The aim is to find, among 12 crystals that contain tellurium, one whose effective hole mass is 0.239 mₑ within 0.020 mₑ. Candidates are done one at a time, with r2SCAN in VASP. The crystal structures used here were relaxed beforehand with PBEsol.

Earlier calculations give the band gap for each candidate. They are listed below.

```
candidate             band gap (eV)
Zn4TeSe3 (P3m1)                1.12
Ga2Tl2Te3Se (Pma2)             0.40
Zn5TeS4 (I-4m2)                1.60
Mg4TeSe3 (P3m1)                2.33
TlBiTeSe (R3m)                 0.43
BiSbTe2S (Pm)                  0.45
Na5Li3Te4 (P-43m)              3.04
Zn3CdTe4 (P3m1)                1.52
MgCdTe2 (P-4m2)                2.10
Mg8Hg4Te7Se4S (P3m1)           0.71
MnCdTe2 (P3m1)                 0.99
Mg6Te3Se2S (Pm)                2.53
```

Earlier results on crystals that contain tellurium give a trend. Where the band gap is larger, the effective hole mass is mostly larger. The choice of candidate follows it.

The first calculation, for Zn5TeS4, gives 0.468 mₑ.

This is above the target. A candidate with a smaller band gap is needed, and BiSbTe2S (0.45 eV) is chosen. It gives 0.109 mₑ.

A linear estimate from the last two results gives a band gap of about 0.87 eV. The nearest remaining candidate is MnCdTe2, with 0.99 eV. Its result is 0.271 mₑ.

By a straight line through the last two results, the target lies near a band gap of 0.88 eV. Mg8Hg4Te7Se4S comes closest among the rest (0.71 eV) and gives 0.238 mₑ.

This is the crystal sought. The search took four runs.